### Finding the biaxial strain in its plane that gives MoTe2 (single layer) the wanted mean nearest-neighbour distance

Let's find which biaxial strain in its plane brings the mean nearest-neighbour distance of MoTe2 (single layer) to 2.7106 Å, within 0.0010 Å. The calculations use PBEsol in VASP 6.6.1. The set of possible runs is limited to -3, -1.5, 0, +1.5 and +3 %.

Starting at 0 %, the result is 2.7164 Å. The current value is too high. It is known that stretching a crystal usually moves its atoms apart. Following that, the next setting is -3 %, with a result of 2.7052 Å. A linear estimate from the last two points puts the target near -1.6 %. So we go to -1.5 %, the closest available setting, and get 2.7100 Å. With 2.7100 Å at -1.5 %, the target is met, after three runs altogether.

Putting it all together, this table shows each run in the sequence we did them.

| strain (%) | mean nearest-neighbour distance (Å) |
|---|---|
| 0 | 2.7164 |
| -3 | 2.7052 |
| -1.5 | 2.7100 |